Aim: find the pressure at which AlIn2Sb2As (Imm2) has a volume per atom of 27.289 Å³, within 0.100 Å³. Calculations with LDA in GPAW 26.7.0. Settings that can be run are limited to 0, 1.5, 3 and 4.5 GPa.

Run 1, at 3 GPa, gives 27.825 Å³. So far the value is too high. The next run uses 4.5 GPa, chosen because pressure lowers the volume per atom. It gives 27.247 Å³.

That meets the target 27.289 Å³ within tolerance. Search stopped after two runs. Exactly 27.289 Å³ would lie at about 4.39 GPa, interpolated from the runs.